Determination of the biaxial strain in the (100) plane required for a target mean nearest-neighbour distance in Ge9Sn (Imm2)

For Ge9Sn (Imm2), the biaxial strain in the (100) plane required to bring the mean nearest-neighbour distance to 2.48 Å, within 0.01 Å, was established by a series of PBE calculations with GPAW. The search is limited to the values -3, -2, -1 and 0 %, at which calculations can be performed.

The search was started at 0 %, where 2.51 Å was found. The value obtained so far was too high. Since stretching a crystal usually moves its atoms apart, the search moved to -1 %, which gave 2.50 Å.

The target is reached at about -3.0 % according to a straight line through the last two results. At -3 %, the closest available setting, 2.46 Å was found. Linear estimation from the last two runs gives approximately -2.0 %. The calculation was therefore performed at -2 %, the nearest setting available, and gave 2.48 Å. Agreement within the tolerance was thereby reached after four runs, and the search was ended.

A complete list of the runs, given in the order of execution, is provided in the table below.

```
strain (%)  mean nearest-neighbour distance (Å)
0                                          2.51
-1                                         2.50
-3                                         2.46
-2                                         2.48
```